Selecting a crystal with a set maximum gap near the Fermi level from boron-doped crystals

Goal: a maximum gap near the Fermi level of 0.58 eV, within 0.08 eV, among 9 boron-doped crystals. One candidate per run, calculated with r2SCAN in GPAW 26.7.0. Each candidate's change in volume per atom, as obtained in earlier calculations, is given here.

| candidate | crystal structure | defect | change in volume (%) |
|---|---|---|---|
| SiGe2 | Pm | B-doped, cell of 24 atoms | -3.555 |
| C | Ia-3 | B-doped, cell of 32 atoms | 0.846 |
| Si5Ge6Sn | Pm | B-doped, cell of 24 atoms | -3.457 |
| HfSiC2 | R3m | B-doped, cell of 28 atoms | -1.966 |
| SiGe | zinc blende | B-doped, cell of 32 atoms | -2.603 |
| SiGe5 | P3m1 | B-doped, cell of 36 atoms | -2.322 |
| SiC | wurtzite | B-doped, cell of 36 atoms | 1.313 |
| Ge2SiN4 | R3m | B-doped, cell of 28 atoms | -1.905 |
| GaAs | zinc blende | B-doped, cell of 32 atoms | -2.946 |

Within boron-doped crystals, candidates with a larger change in volume per atom have mostly shown a larger maximum gap near the Fermi level in earlier results, which directs the selection. The first candidate is B-doped SiGe, with a maximum gap near the Fermi level of 0.72 eV. Too high. A candidate with a smaller change in volume per atom is next, B-doped GaAs (-2.946 %), which gives 1.04 eV. B-doped GaAs runs against the heuristic: its result lies further from the target. Other factors than change in volume per atom matter, so the search continues. Since the value is too high, the next candidate is B-doped SiGe2, whose change in volume per atom is smaller (-3.555 %). Result: 0.57 eV. The crystal therefore meets the target 0.58 eV, which completes the search.